Search over pressure for a chosen Drude plasma energy of LuAuGe (P6_3mc)

Target: a Drude plasma energy of 1.861 eV for LuAuGe (P6_3mc), within 0.020 eV. Calculations with PBEsol in VASP search over pressure. Runs can be made at 0, 4, 8 and 12 GPa and at no other settings.

At 0 GPa, the result is 1.715 eV. The first run used the extreme setting and gave a value that is too low, so only settings on one side remain. The next is 8 GPa, which gives 1.952 eV.

On a straight line through the last two points, the target lies at about 4.9 GPa. A run at the nearest setting, 4 GPa, gives 1.861 eV. That is close enough to 1.861 eV, within tolerance, so no further run is made.

Every run described, listed in order:

```json
[
  {"pressure (GPa)": 0, "Drude plasma energy (eV)": 1.715},
  {"pressure (GPa)": 8, "Drude plasma energy (eV)": 1.952},
  {"pressure (GPa)": 4, "Drude plasma energy (eV)": 1.861}
]
```